Using HSEsol in VASP, we calculate the ionisation energy of 14 films that contain zinc one at a time until one reaches 5.645 eV, within 0.100 eV. Before these calculations, we relax the crystal structures with PBEsol.

Previous calculations supply the band gap for all candidates, which the table shows.

| candidate | crystal structure | film | band gap (eV) |
|---|---|---|---|
| MgZn2O3(110) | – | 9 Å, Mg at the surface | 2.3 |
| ZnHgSeS(11-20) | P3m1 | 6.0 Å | 2.5 |
| Sr2Zn2AsPF2(100) | – | 8 Å, P at the surface | 1.8 |
| Zn3Hg3Se4S2(100) | – | 11 Å, S at the surface | 1.8 |
| ZnCdHgTe3(11-20) | P3m1 | 9.0 Å | 1.9 |
| Zn2Hg2TeS3(11-20) | – | 8 Å, Te at the surface | 2.3 |
| Zn5Se2S3(110) | – | 10 Å, Se at the surface | 3.2 |
| ZnO(001) | rock salt | 4.3 Å | 2.4 |
| ScZnAlO4(11-20) | R3m | 4.9 Å | 4.0 |
| Zn3CdO4(11-20) | P3m1 | 4.9 Å | 2.8 |
| BaZnSO(100) | Cmcm | 3.9 Å | 3.8 |
| ZnCdTeSe(11-20) | P3m1 | 8.5 Å | 2.4 |
| MgZnNF(11-20) | P-6m2 | 3.5 Å | 3.5 |
| Sr2Zn2BiAsF2(100) | – | 8 Å, Bi at the surface | 0.7 |

Earlier results on films that contain zinc point to a trend: where the band gap is larger, the ionisation energy is mostly higher. This trend guides the choice. First we calculate MgZnNF(11-20), which gives an ionisation energy of 6.020 eV. We need a lower value, so we choose Zn5Se2S3(110), with a smaller band gap of 3.2 eV. Its result is 6.385 eV. Contrary to the rule of thumb, Zn5Se2S3(110) takes us further from the target. Clearly, the band gap is not all that counts. Since the value lies above the target, we move to a smaller band gap and take ZnHgSeS(11-20), at 2.5 eV. It yields 6.385 eV. Too high. A smaller band gap should help, so we try ZnCdHgTe3(11-20) (1.9 eV) and get 5.655 eV. With this crystal the search is complete after four runs, since it is the one we are looking for.